The task is to pick out, from 8 crystals with the fcc structure, one with a longitudinal speed of sound of 5.384 km/s within 0.100 km/s. The candidates are calculated singly with optB88-vdW in CP2K.

Earlier calculations already give the mean nearest-neighbour distance of each candidate, listed below.

| candidate | mean nearest-neighbour distance (Å) |
|---|---|
| Ir | 2.7399 |
| Pd | 2.7968 |
| Al | 2.8657 |
| Rh | 2.7188 |
| Ag | 2.9421 |
| Re | 2.7670 |
| Ru | 2.6992 |
| Au | 2.9389 |

Previous calculations on crystals with the fcc structure show a pattern: where the mean nearest-neighbour distance is larger, the longitudinal speed of sound is mostly lower. This steers our choice. We began with Rh, whose longitudinal speed of sound comes out at 6.093 km/s. Too high. Going to a larger mean nearest-neighbour distance, we tried Re (2.7670 Å) and got 5.417 km/s. That matches the target of 5.384 km/s, so this crystal is our answer and the search is done.